Let's find the share of Ru replaced by Ir at which the mean nearest-neighbour distance of Ru3WO8 (P2/m) hits 1.9636 Å, within 0.0010 Å. We use SIESTA with PBE for each run. The settings we can run are 0, 33.3, 66.7 and 100 %, and those are the only ones available to us.

At 100 %, our first calculation comes out at 1.9782 Å.

Since the first run sat at one end of the range and its value was already too high, there is only one direction left to go. So we move to 66.7 %, which gives 1.9709 Å.

A straight line through the two most recent points crosses the target at about 33 %. Running at the nearest setting, 33.3 %, gives 1.9638 Å.

That is within the tolerance, and the search stops after three runs.